Calculations with PBEsol in GPAW were used to find the biaxial strain in its plane at which Bi5SbTe9 (single layer) has an ionisation energy of 5.23 eV, within 0.01 eV. The settings at which runs are possible are limited to -1, -0.5, 0, +0.5 and +1 %.

A first run was made at 0 % and gave 5.26 eV. Too high a value was obtained, and one run does not show which way to go. A second run at +0.5 % gave 5.29 eV. From a straight line through the last two runs, the target is expected at about −0.50 %. The closest available setting is −0.5 %, and it gave 5.23 eV. With this result the target of 5.23 eV is reached within the tolerance, and the search was ended after three runs.